Question: at which thickness of a film with (110) faces does the minimum direct gap of Sr2SeS (P4/mmm) reach 2.878 eV, within 0.010 eV? Calculations with r2SCAN in GPAW answer it. Runs are possible only at 6.2, 9.3, 12.4 and 15.5 Å.

The first try uses 9.3 Å and yields 2.928 eV. This exceeds the target, but one result cannot say which way to move. A second run at 15.5 Å gives 2.843 eV. With the target between the values at 9.3 Å and 15.5 Å, the next setting is 12.4 Å, between the two. It yields 2.881 eV. This meets the target of 2.878 eV within the tolerance, and the search stops.

This table collects the runs described above and keeps their original order.

| thickness (Å) | minimum direct gap (eV) |
|---|---|
| 9.3 | 2.928 |
| 15.5 | 2.843 |
| 12.4 | 2.881 |